The aim was to find the share of Ti replaced by V at which the density of TiC (rock salt) reached 5.139 g/cm³, within 0.060 g/cm³. This was determined by calculations with PBEsol in VASP 6.6.1. No settings other than 0, 33.3, 66.7 and 100 % could be used for the runs.

The initial setting was 100 %, for which 5.982 g/cm³ was obtained.

Because the opening run sat at an extreme of the range and its result exceeded the target, the search continued from the one side left open. Setting 66.7 % was tried next and yielded 5.657 g/cm³.

Drawing a straight line through the two most recent results gave an estimate of about 14 %. At 0 %, the nearest setting available, the value was 5.021 g/cm³.

Since the target fell between the values at 0 % and 66.7 %, an intermediate setting, 33.3 %, was chosen next. The result was 5.337 g/cm³.

The target of 5.139 g/cm³ lay between the results for the neighbouring settings 0 % and 33.3 %, but neither came within the tolerance. The closer of the two was 0 %, with 5.021 g/cm³. A straight-line interpolation between the two results placed the target at about 12 %.